# Screening crystals that contain indium for a given minimum direct gap

Question: which of 14 crystals that contain indium reaches a minimum direct gap of 2.14 eV, within 0.10 eV? Candidates are taken one by one and calculated with LDA (VWN) in FLEUR MaX-R8.1. Structural relaxation was done first, with PBE, and the calculations here were run on the resulting structures.

Below, the candidates are listed with their known mean atomic masses.

```json
[
  {"candidate": "SrLaInO4 (I4mm)", "mean atomic mass (u)": 57.9},
  {"candidate": "Sr2NbInO6 (Fm-3m)", "mean atomic mass (u)": 47.9},
  {"candidate": "Sc2AlIn3N6 (Cm)", "mean atomic mass (u)": 45.4},
  {"candidate": "InCu7O4 (C2/m)", "mean atomic mass (u)": 52.0},
  {"candidate": "ScAlIn2N4 (P-42m)", "mean atomic mass (u)": 44.7},
  {"candidate": "InP (zinc blende)", "mean atomic mass (u)": 72.9},
  {"candidate": "Cs2InAgCl6 (Fm-3m)", "mean atomic mass (u)": 70.1},
  {"candidate": "Sc2AlInN4 (P2/m)", "mean atomic mass (u)": 36.0},
  {"candidate": "AlInO3 (R3c)", "mean atomic mass (u)": 38.0},
  {"candidate": "AlInP2 (P-4m2)", "mean atomic mass (u)": 50.9},
  {"candidate": "AlInAs2 (P3m1)", "mean atomic mass (u)": 72.9},
  {"candidate": "In2O3 (R-3c)", "mean atomic mass (u)": 55.5},
  {"candidate": "ScInN2 (Pmmn)", "mean atomic mass (u)": 46.9},
  {"candidate": "Sr2TaInN4 (C2/m)", "mean atomic mass (u)": 65.9}
]
```

Among crystals that contain indium, a higher mean atomic mass has mostly gone with a smaller minimum direct gap in earlier results. The search uses this to pick candidates. First calculated: AlInP2, giving 1.36 eV. The result is too low. We move to a crystal with a lower mean atomic mass, ScAlIn2N4 (44.7 u), which gives 1.51 eV. Since the value lies below the target, we take AlInO3, whose mean atomic mass is lower at 38.0 u. Its result is 2.20 eV. The calculation for AlInO3 gives 2.20 eV, which meets the target. This took three runs.